Using the unnamed code with PBEsol, we calculate the volume per atom of 11 crystals of space group R3m that contain antimony one at a time, until one reaches 30.7 Å³ within 0.3 Å³.

Each candidate comes with a known mean atomic mass, listed here.

```
candidate       mean atomic mass (u)
Al2GaInSb4                     90.69
AlBiSbAs                      108.16
AlGaIn3Sb5                    105.00
AlIn6Sb4P3                     92.56
GaInBiSb                      128.82
Bi7Sb                         198.08
Ga3InBSb5                      94.36
AlGa3Sb4                       90.40
Ga4In4Bi3SbAs4                111.66
Ga4SbAsP2                      67.19
In2SbAs                       106.58
```

The choice is guided by what earlier results show for crystals of space group R3m that contain antimony. Within this group, a higher mean atomic mass mostly comes with a larger volume per atom.

We start the search with Ga3InBSb5 and obtain 27.5 Å³. We are below the target, and a crystal with a higher mean atomic mass comes next: GaInBiSb, at 128.82 u. Its result is 33.2 Å³. A linear estimate gives a mean atomic mass of about 113.71 u. Among the remaining candidates, Ga4In4Bi3SbAs4 comes closest at 111.66 u. It gives 29.5 Å³. At this point the search has found no crystal that fits. The wanted mean atomic mass should lie between 111.66 u and 128.82 u, as the results and the guiding rule indicate, and no candidate left to try lies in that range. Across three runs, the closest value was 29.5 Å³, for Ga4In4Bi3SbAs4.